This search looks for the biaxial strain in the (0001) plane at which the mean nearest-neighbour distance of MnTe (NiAs type) comes to 2.8916 Å, within 0.0010 Å. Each run uses PBE in VASP. Only the values 0, +0.8, +1.6 and +2.4 % can be sampled in the calculations.

The starting point is +1.6 %. It gives 2.8824 Å. The last value was too low. It is known that stretching a crystal usually moves its atoms apart. This points to +2.4 % as the next setting. The run gave 2.8920 Å. This result lies close enough to the target of 2.8916 Å. The search stops after two runs.